### A target density among crystals that contain tellurium

Among 11 crystals that contain tellurium, we look for one with a density of 6.17 g/cm³, to within 0.08 g/cm³. Each candidate is calculated in turn with MACE-MPA-0, using MACE.

The mean atomic mass is already known for each candidate, as listed below.

```
candidate    structure  mean atomic mass (u)
CdSnTe2           R-3m                121.58
Ca3Zr2Te3S4       I4mm                 67.81
MgHg2Te3         I-4m2                134.71
MgHg2Te3          P3m1                134.71
ZnCu2GeTe4         I-4                 96.94
MoTeO6            P4mm                 39.94
ZnCu2GeTe4        Ama2                 96.94
Zn4TeSeS2        P-42m                 66.53
MgCdHg2Te3S         Pm                119.09
ScNi6Te2C2          Pm                 61.49
ZnBeTeSe          Pmm2                 70.24
```

Earlier results for crystals that contain tellurium show that those with a higher mean atomic mass mostly have a higher density, and this guides the choice.

First we calculate MgCdHg2Te3S and obtain 5.86 g/cm³.

The result falls short of the target. Next comes MgHg2Te3 (I-4m2), with a higher mean atomic mass of 134.71 u, and it gives 6.16 g/cm³.

The search is complete after two runs, since this crystal meets the requirement.